Of 15 crystals that contain indium, which reaches a Young's modulus of 338 GPa (tolerance 10 GPa)? Each candidate is calculated in turn with r2SCAN in the unnamed code. Volume per atom of each candidate, from earlier calculations:

```
candidate             volume per atom (Å³)
ThInTe (P4/nmm)                     29.803
GaInAsP (P-4m2)                     24.180
YSc2In2N5 (Imm2)                    12.566
Li2In (Cmcm)                        18.589
ScAlInBP4 (Cm)                      18.847
ZnAlInSe4 (I-4)                     25.690
GaInAsP (Pm)                        24.140
GaInS3 (R3c)                        20.203
Sc2AlIn3N6 (Cm)                     14.234
AlGa2In3As3P3 (P31m)                24.239
ScAl2InN4 (Pmmm)                    10.369
Ga3InAs2P2 (Pm)                     22.809
Th2InH4 (I4/mcm)                    14.188
AlIn3Sb3N (P3m1)                    28.478
Sc3InN4 (R-3m)                      11.690
```

Earlier results for crystals that contain indium show that a larger volume per atom mostly goes with a lower Young's modulus. This guides the choice of the next candidate. The first candidate, GaInS3, gives 61 GPa. A smaller volume per atom should raise the result. Candidate ScAl2InN4 (10.369 Å³) gives 379 GPa. From a linear estimate the target lies at a volume per atom of about 11.637 Å³. Sc3InN4, with 11.690 Å³, comes nearest of those left and gives 340 GPa. That matches the target within tolerance. The search ends with this crystal.